Screening crystals of four elements by effective hole mass

The target was an effective hole mass of 0.26 mₑ, within 0.06 mₑ, among 11 crystals of four elements. Calculations used LDA in SIESTA, one candidate at a time.

For reference, the candidates' band gaps from earlier calculations were as follows.

```
candidate    structure  band gap (eV)
Mg2SiGeN4         P2_1          3.615
ScSb3Te5S          R3m          0.334
Al3Ga3P5N         Pmm2          1.101
Cr2CuAgO4         C2/m          0.449
KNaLi2Te2         Pmma          2.079
NaLi5Br2Cl4       C2/m          5.363
AlGaIn2N4          R3m          0.539
Ga2In3AsP4         R3m          0.526
AlGa2As2P        I-4m2          1.404
HfSiGe2O8         Pmmm          1.533
Cd2PbSeS2         P3m1          1.087
```

For crystals of four elements, earlier results indicated that the effective hole mass was mostly larger when the band gap was larger. Candidates were picked on that basis. The first calculation, for ScSb3Te5S, returned 0.14 mₑ. Since the value fell short of the target, AlGaIn2N4 was chosen for its larger band gap of 0.539 eV. Its result was 0.28 mₑ. With this result inside the tolerance, the crystal was identified and no further candidates were examined. The search used two runs.